**The minimum direct gap of LiCl (rock salt) as a function of pressure**

We search for the pressure that brings the minimum direct gap of LiCl (rock salt) to 8.693 eV, with a tolerance of 0.030 eV. Each run uses HSE06 in Quantum ESPRESSO 7.5. Before the calculations, each structure was relaxed using PBEsol. The choice of settings is limited to 0, 2.5, 5 and 7.5 GPa.

Starting at 5 GPa gives 8.608 eV. The result falls short of the target. A second run at 2.5 GPa is needed to see the trend, and it yields 8.380 eV. The last step went the wrong way. The next run, on the other side at 7.5 GPa, gives 8.677 eV. This falls within the tolerance. The search is complete after three runs.